Screening crystals of space group I-4m2 for a required band gap

This search covers 8 crystals of space group I-4m2. The goal is a band gap of 2.158 eV within 0.050 eV, and candidates are calculated one after another using mTASK in VASP 6.6.1. Structural relaxation was done separately, with r2SCAN, ahead of the calculations reported here.

The candidates and their known mean atomic mass are listed below.

```
candidate  mean atomic mass (u)
TiSnO4                    38.43
Mg3Hg2Se5                 86.90
Al3Ga2Sb5                 82.92
Al3Ga2As5                 59.50
Mg3Hg2S5                  63.44
Al2BAsP2                  33.61
Al2GaAsP2                 43.43
Mg3Hg2Te5                111.21
```

In earlier results for crystals of space group I-4m2, candidates with a higher mean atomic mass mostly showed a smaller band gap. That trend guides the selection here.

First up is Al3Ga2Sb5, with a calculated band gap of 1.519 eV. To bring the value up toward the target, we try a lower mean atomic mass. Al3Ga2As5, at 59.50 u, gives 2.351 eV. According to a straight line through the two most recent results, the target corresponds to a mean atomic mass of about 64.93 u. The candidate closest to this value is Mg3Hg2S5, with 63.44 u, and it produces 2.162 eV. That meets the requirement, and this crystal is the one the search was after. The search took three runs.